Which of these 14 crystals of space group R-3 has a volume per atom of 15.408 Å³, within 0.300 Å³? To answer that, the candidates were calculated one at a time with PET-OMat-S in UPET 0.3.1. The table below gives the mean atomic mass of each candidate, which was known in advance.

```
candidate    mean atomic mass (u)
Li2WGeO6                       37
Ba2LaIrO6                      70
MnGeO3                         35
Cu2IrReN6                      59
La4Zr2HfO12                    58
LaFe2BiO6                      56
FeCo3Se8                       72
ScGaO3                         33
Li3FeF6                        19
C                              12
AgBiO3                         73
MgGeO3                         29
Sc2AlFeO6                      27
Mn3WO6                         44
```

For crystals of space group R-3, earlier results suggest a trend: the mean atomic mass and the volume per atom tend to rise together, so those with a higher mean atomic mass mostly have a larger volume per atom. This guides which one to pick. For the first run I took Mn3WO6, and the result is 12.563 Å³. Too low, so the next choice is a crystal whose mean atomic mass is higher. That is Cu2IrReN6, at 59 u, and it comes out at 10.468 Å³. The result for Cu2IrReN6 moved away from the target, against the rule of thumb, so the mean atomic mass is not all that counts. The search goes on. Since the value falls short, the next candidate is AgBiO3, whose mean atomic mass of 73 u is higher. The result is 15.428 Å³. That is close enough to 15.408 Å³, so the search stops with this crystal.